What we want is the biaxial strain in the (110) plane at which PbTiO3 (P4mm) has a band gap of 1.900 eV, give or take 0.002 eV. To find it, we run LDA calculations in GPAW. Before any of these calculations, the crystal structures had been relaxed with PBE, which is another method. Here the choice is fixed in advance: a run is possible at -2, -1, 0, +1 and +2 % and at no other setting.

The first run, at −2 %, gives 1.775 eV. Look at where we started: an end of the range, and the value was already too low. Only one direction is left, so we go to 0 %, which gives 1.872 eV. From a linear estimate based on the last two runs, the target should be near +0.6 %, so the next run is at +1 %, the nearest available, giving 1.893 eV. The last step helped, but only partly, so we push on to +2 % and get 1.899 eV. Close enough to 1.900 eV, and the search ends after four runs.